Goal: among 11 films that contain indium, one with a surface energy of 0.51 J/m², within 0.04 J/m². I run PBEsol in VASP 6.6.1 on the candidates one after the other. The mean nearest-neighbour distance for every candidate is known from previous runs. Here they are:

| candidate | crystal structure | film | mean nearest-neighbour distance (Å) |
|---|---|---|---|
| Sc5InN6(100) | C2/m | 6.8 Å | 2.2069 |
| InSb(100) | Imm2 | 14.0 Å | 2.9935 |
| In2O3(001) | C2/c | 5.3 Å | 2.0307 |
| Sc2Al3InN6(10-10) | P31m | 9.8 Å | 1.9133 |
| InBSbP(11-20) | P3m1 | 5.8 Å | 2.1428 |
| InAg(11-20) | WC type | 7.9 Å | 2.8071 |
| AlGaIn4N6(010) | Cm | 10.2 Å | 1.9802 |
| Ba3In2O6(101) | I4/mmm | 12.3 Å | 2.2356 |
| InAlSb2(110) | I-42d | 9.0 Å | 2.7022 |
| In3As2P(100) | I-4m2 | 6.4 Å | 2.5875 |
| ScInO3(11-20) | R3m | 3.4 Å | 2.0168 |

From what I have seen before for films that contain indium, the surface energy tends to fall as the mean nearest-neighbour distance rises. I pick candidates on that basis. For Ba3In2O6(101), the first candidate, the result is 0.69 J/m². Above target. Next candidate: InAlSb2(110), mean nearest-neighbour distance 2.7022 Å, which is larger. It gives 0.52 J/m². That matches 0.51 J/m² within tolerance, so I have my crystal.